In this example we ask at which pressure the minimum direct gap of Al2O3 (R-3c) reaches 6.002 eV, within 0.020 eV. We answer the question with calculations using PBE in Quantum ESPRESSO 7.5. The calculations can be carried out only at the following settings: 0, 2, 4 and 8 GPa.

To begin with, we try 0 GPa, and the result is 5.793 eV.

With the first run at an end of the range and its result too low, the remaining candidates lie on one side. 2 GPa is run next and gives 5.895 eV.

A straight line through the last two results reaches the target at about 4.1 GPa. The nearest available setting is 4 GPa, which gives 5.996 eV.

The result meets the target of 6.002 eV within the tolerance, and no further runs are needed.